**Finding a crystal with a given ionisation energy among films that contain silicon**

Which of 13 films that contain silicon has an ionisation energy of 5.051 eV, within 0.100 eV? We calculate the ionisation energy one candidate at a time with PBE in VASP. Structural relaxation was done separately, with PBEsol.

Known values of the band gap, taken from earlier calculations, are given for all candidates in the table.

```
candidate,crystal structure,film,band gap (eV)
Si3Sn(100),Pmma,"7.9 Å, H-capped",0.95
TiSiGeC(11-20),P3m1,5.4 Å,0.52
SiC(110),zinc blende,"20.0 Å, H-capped",1.53
Sc2Si2O7(110),C2/m,15.2 Å,4.12
SrSiN2(010),P2_1/c,7.3 Å,1.86
MgSiN2(110),I-42d,14.7 Å,2.75
SiGe2Sn(10-10),P6_3mc,"3.6 Å, H-capped",1.21
SiGe(010),Cm,"5.9 Å, H-capped",1.42
Si6Ge3C(010),Cm,7.5 Å,0.18
Si5Sn(100),I-4m2,"7.9 Å, H-capped",0.84
Si3Ge(100),Fmm2,"9.7 Å, H-capped",0.98
Si3GeSn2(11-20),P3m1,"8.3 Å, H-capped",1.22
SiO2(100),rutile,10.5 Å,4.72
```

Guiding the search is a trend seen earlier in films that contain silicon, whose members with a larger band gap mostly show a higher ionisation energy.

1. A first run on Si3GeSn2(11-20) yields 4.612 eV.
2. Below target, so we choose a larger band gap. SiC(110) (1.53 eV) gives 5.070 eV.

Here the search ends, since this is the crystal that was looked for.